Searching crystals of space group Pm that contain phosphorus for a given bulk modulus

In this exercise I search 10 crystals of space group Pm that contain phosphorus for a bulk modulus of 63 GPa, within 1 GPa, calculating one candidate at a time with PET-MAD-S 1.6+D3(BJ) in UPET.

Here is the formation energy of each candidate, as known from previous calculations.

| candidate | formation energy (eV/atom) |
|---|---|
| Ga6SbAsP4 | -0.416 |
| AlIn5P6 | -0.410 |
| In10SbAsP8 | -0.326 |
| Al4AsP3 | -0.677 |
| Al6SbAsP4 | -0.571 |
| In3SbAsP | -0.281 |
| Ga2In2SbAsP2 | -0.331 |
| In4AsP3 | -0.353 |
| Ga4AsP3 | -0.484 |
| Al10SbAsP8 | -0.625 |

In earlier results for crystals of space group Pm that contain phosphorus, the formation energy and the bulk modulus mostly move in opposite directions: a higher formation energy usually means a lower bulk modulus. I let this guide the search. My first calculation is for AlIn5P6, which gives 69 GPa. Since the value is too high, I move to Ga2In2SbAsP2, whose formation energy is higher at -0.331 eV/atom. The result is 63 GPa. I have found my crystal. Ga2In2SbAsP2 comes to 63 GPa, after two runs in total.